Band gap among crystals of three elements

Which of 13 crystals of three elements has a band gap of 3.16 eV, within a tolerance of 0.10 eV? To answer this, the band gap is computed for each candidate in turn with WC in GPAW. The atomic positions and cell shapes were taken from earlier relaxations carried out with HSE06.

The candidates and their known values of the mean atomic mass are presented in the following table.

| candidate | structure | mean atomic mass (u) |
|---|---|---|
| ScAgS2 | I-42d | 54.24 |
| In2Ge2O7 | C2/m | 44.26 |
| CsBaI3 | Cmcm | 130.19 |
| BiFeO3 | R3c | 62.56 |
| CsIBr2 | R-3m | 104.90 |
| AlBiO3 | R3c | 56.79 |
| SrZrO3 | I4/mcm | 45.37 |
| BaAl2O4 | P6_322 | 36.47 |
| SiGeO4 | I-4 | 27.45 |
| NbGaO4 | P2/c | 37.77 |
| KTaO3 | cubic perovskite | 53.61 |
| Pb2SeS | R-3m | 131.36 |
| GePb3Te4 | R3m | 150.58 |

Earlier results for crystals of three elements show that those with a higher mean atomic mass mostly have a smaller band gap, and this tendency guides the choice of candidates.

1. For ScAgS2, the first candidate, the band gap is found to be 1.75 eV.
2. As the result is too low, SiGeO4 is chosen next, its mean atomic mass of 27.45 u being lower. It produces 5.24 eV.
3. The last two results, taken along a straight line, suggest a mean atomic mass near 43.42 u. Among those not yet calculated, In2Ge2O7 comes closest at 44.26 u. Its result is 2.07 eV.
4. According to a straight line through the two most recent results, the target corresponds to a mean atomic mass of about 38.48 u. The candidate closest to this value is NbGaO4, with 37.77 u, and it produces 3.12 eV.

With this value the search is complete, as this crystal meets the requirement.